This entry documents a search among 12 films that contain gallium for an electron affinity of 5.12 eV (tolerance 0.04 eV), evaluating candidates individually with PBEsol in Quantum ESPRESSO. The band gap of each candidate is known from earlier calculations and is listed below.

| candidate | crystal structure | film | band gap (eV) |
|---|---|---|---|
| ScGaHgO4(11-20) | R3m | 5.0 Å | 2.5 |
| ZnGaPS(11-20) | R3m | 7.6 Å | 1.9 |
| GaIn4AsP4(010) | Cm | 6.2 Å | 0.5 |
| Al2GaAs2P(11-20) | P3m1 | 5.9 Å | 0.3 |
| AlGaInP3(11-20) | P3m1 | 7.9 Å | 1.3 |
| AlGa2InSb4(11-20) | P3m1 | 8.8 Å | 0.9 |
| LaGaO3(001) | Pnma | 5.5 Å | 2.5 |
| Al2GaInN4(11-20) | P3m1 | 8.1 Å | 1.3 |
| Ga2InSbP2(100) | I-4m2 | 8.2 Å | 0.6 |
| GaIn4As3P2(11-20) | R3m | 4.2 Å | 1.6 |
| Al3GaSb3P(010) | Cm | 10.6 Å | 0.5 |
| InGaZnO4(11-20) | R3m | 6.6 Å | 1.6 |

For films that contain gallium, earlier results indicate that band gap and electron affinity mostly move in opposite directions. Candidates with a larger band gap are therefore expected to have a smaller electron affinity. The search starts with Al2GaInN4(11-20), which gives 4.16 eV. Since the result is below target, Al2GaAs2P(11-20) is chosen for its smaller band gap of 0.3 eV. It gives 5.10 eV. This crystal is the one that was sought, and the search ends here.